Finding the biaxial strain in the (001) plane that gives LiZr2InNi (Cmmm) a wanted in-plane stress

Our aim is to tune the biaxial strain in the (001) plane until the in-plane stress of LiZr2InNi (Cmmm) equals −0.37 GPa within 0.07 GPa, with every step computed using PBE in CP2K 2026.2. Runs can be made at -1, -0.5, +0.5 and +1 %, but not at values in between or beyond these.

A first calculation at −1 % returns −0.71 GPa. The result up to this point is too low. It is known that more stretching needs more tensile stress, so the setting has to be shifted accordingly, and with −0.5 % the calculation gives −0.34 GPa. Since this is within the tolerance, no further runs are needed, and the search ends after two runs.